Here's the question. At what strain along the line at right angles to a shortest lattice vector under uniaxial stress does the band gap of In4TeSeS2 (single layer) reach 1.514 eV, within 0.010 eV? We answer it with PBEsol calculations in GPAW. One thing to know: the crystal structures came from an earlier relaxation with r2SCAN. We can't pick any setting we like. We can run at -2, -1, 0, +1 and +2 %, and only there.

At 0 %, the result is 1.417 eV. That's our starting point. The value is too low. To see which way it moves, we need a second run. At −2 % it's 1.520 eV. That is close enough to 1.514 eV. The search is done after two runs. If we interpolate between the runs, we'd hit exactly 1.514 eV at about −1.88 %.